Aim of this experiment: find the biaxial strain in the (001) plane that brings the minimum direct gap of HfSnO4 (Cmmm) to 2.00 eV (tolerance 0.01 eV). Method: PBE, as implemented in CP2K. No settings other than 0, +1, +2 and +3 % can be used for a run.

We begin with +2 %, which yields 1.92 eV. Too low. To learn the direction, we make a second run at 0 %, which yields 2.08 eV. A straight line through the two latest points gives about +1.0 %. We run the nearest available setting, +1 %, and get 2.00 eV. With this, the target of 2.00 eV is met within the tolerance, and the search stops.